Target: minimum direct gap of TiO2 (I4_1/amd) equal to 2.53 eV within 0.02 eV, varying thickness of a film with (001) faces. Method r2SCAN, code unnamed. The setting can only take the values 4.9, 9.7, 14.6 and 19.4 Å.

First run, at 14.6 Å: 2.13 eV.

That is too low, and one run does not show which direction helps, so I ran 4.9 Å as well: 2.52 eV.

This meets the target within the tolerance. Total: two runs.